For Cs2LiYCl6 (Fm-3m), the pressure giving a density of 3.39 g/cm³, within 0.03 g/cm³, was sought. The runs used PBE in Quantum ESPRESSO 7.5. Runs were available for 0, 1.5, 3 and 6 GPa, and only for these.

Starting at 0 GPa, the calculation returned 3.19 g/cm³. 3 GPa was run next and gave 3.58 g/cm³. It lay on the side indicated by physics, since pressure raises the density and the value so far had been too low. The straight line through the last two points crossed the target at about 1.5 GPa. At 1.5 GPa, the nearest setting, the result was 3.41 g/cm³. The search ended here, since the result was within the tolerance.